At which share of Si replaced by Ru does the lattice parameter a of SiO2 (rutile) reach 4.4679 Å, within 0.0030 Å? Calculations with PBEsol in VASP answer this. Only the settings 0, 25, 50, 75 and 100 % are available for runs.

The result of the first run, at 25 %, is 4.2722 Å. The value is too low, but one run alone does not show the direction. A run at 50 % follows and gives 4.3288 Å. That step was in the right direction but too small, and the next run is at 75 %. It yields 4.4579 Å. The last step went the right way but not far enough, so the next run is at 100 %, further on. It gives 4.4663 Å. This meets the target of 4.4679 Å within the tolerance, and no further runs are needed.